The density of TiNbSi4 (C2/m) depends on the biaxial strain in the (001) plane. The aim is a value of 4.701 g/cm³, within 0.010 g/cm³. The runs use MACE-MPA-0 in MACE. Calculations are available only at -1.5, 0, +1.5 and +3 %.

The first run is at 0 %. It gives 4.790 g/cm³. A result that is too high calls for a change of setting. The change is chosen because stretching a crystal usually lowers its density. +1.5 % is taken next. It yields 4.706 g/cm³. The target of 4.701 g/cm³ is reached within the tolerance. The search ends after two runs.